### Finding the pressure that gives Ta3VSe10 (Amm2) the wanted volume per atom

My target is a volume per atom of 30.720 Å³ for Ta3VSe10 (Amm2), with a tolerance of 0.080 Å³. I vary the pressure and calculate each setting with PBEsol in VASP 6.6.1. I have set up calculations at 0, 0.5, 1 and 1.5 GPa only. Settings between these values are not possible.

My first calculation was at 0 GPa. The result is 31.269 Å³. The value so far was too high. Since pressure lowers the volume per atom, I moved to 1 GPa, on the side this points to, and obtained 30.134 Å³. The linear estimate from the last two runs is about 0.48 GPa. At 0.5 GPa, the nearest setting I can use, the result is 30.691 Å³. This result lies within the tolerance, and I ended the search at this point.